**Finding the share of Cu replaced by Ag that gives CuAu (P4/mmm) a wanted lattice parameter c**

Here we search for the share of Cu replaced by Ag that gives CuAu (P4/mmm) a lattice parameter c of 3.71 Å, within 0.01 Å, using EAM in LAMMPS 22 Jul 2025. Keep in mind that runs can be done at 0, 6.25, 12.5 and 25 % and nowhere in between.

Start with 6.25 %: the result is 3.78 Å. This is above the target, but one point does not give a direction. A second run at 25 % gives 3.92 Å. Since the result got worse, the next run goes the other way, to 0 %, which gives 3.71 Å. That is close enough to the target of 3.71 Å, and we are done after three runs.